The question is this. At what biaxial strain in the (0001) plane does the in-plane stress of W2Mo2Se3S5 (P3m1) reach -8.587 GPa, within 0.800 GPa? We answer it with PBE+D3(BJ) calculations in VASP. Calculations can be run at -3, -1.5, +1.5 and +3 %, and at no other setting.

To begin, we take +3 %. This yields 7.086 GPa. The current value is too high. It is known that more stretching needs more tensile stress. This points towards -1.5 %, which gives -4.254 GPa. A linear estimate from the last two points puts the target near -3.2 %. We run at -3 %, the closest setting on offer, and get -9.032 GPa. That lies within the tolerance. The search is complete after three runs.